A search of crystals of space group Cm for a given maximum zone-centre phonon frequency without LO shift

Goal: a maximum zone-centre phonon frequency without LO shift of 432.63 cm⁻¹, within 6.00 cm⁻¹, among 10 crystals of space group Cm. Candidates are run singly with PET-OMat-S in UPET 0.3.1.

Earlier calculations provide the following bulk moduli for the candidates.

\begin{tabular}{lr}
\hline
candidate & bulk modulus (GPa) \\
\hline
GaIn3Sb4 & 36.83 \\
Ni7RuSi8 & 168.99 \\
Mg2ZnHgTe4 & 35.36 \\
CoNi2PdSi8 & 145.43 \\
TaNbP4 & 138.88 \\
TaNb3Sb2As2 & 145.32 \\
TaW3Si7Ge & 199.72 \\
NaGaHg2Se3S & 36.58 \\
MgHg5S6 & 50.54 \\
Nb3Co6CuW3 & 219.21 \\
\hline
\end{tabular}

In earlier results for crystals of space group Cm, the bulk modulus and the maximum zone-centre phonon frequency without LO shift mostly rise together. A candidate with a higher bulk modulus is therefore expected to have a higher maximum zone-centre phonon frequency without LO shift. Candidate one, CoNi2PdSi8, yields 391.03 cm⁻¹. Ni7RuSi8 follows, chosen for its higher bulk modulus of 168.99 GPa. Result: 434.15 cm⁻¹. That meets the target within the tolerance. This crystal is the one sought, and the search ends here.